The band gap of crystals of space group C2/m and how to select by it

Using SCAN+rVV10 calculations in VASP 6.6.1, one crystal at a time, we look among 10 crystals of space group C2/m for a band gap of 1.5 eV, within 0.1 eV.

Earlier calculations give the volume per atom of each candidate, as listed in the table below.

```
candidate  volume per atom (Å³)
Cd2HgC3N6                13.347
CdHg2C3N6                13.651
HfTeSe                   28.101
Mg2GeSnO6                 9.888
Bi2Te2O                  27.555
CdPbS2                   23.076
Mg2TiGeO6                 9.316
In2Ge2O7                 12.894
Sb2Te2Se3                32.652
Mg2SiGeO6                 8.526
```

Earlier results for crystals of space group C2/m show that volume per atom and band gap mostly move in opposite directions, so that a larger volume per atom tends to go with a smaller value of band gap. We use this to guide the choice among the candidates.

Beginning with CdHg2C3N6, we find 1.2 eV. This is too low, so we turn to a crystal with a smaller volume per atom: In2Ge2O7, whose volume per atom is 12.894 Å³. It gives 2.6 eV. Since the result is too high, we choose Cd2HgC3N6, whose volume per atom of 13.347 Å³ is larger. The calculation gives 1.6 eV. With this result the search ends, since the crystal matches the target of 1.5 eV.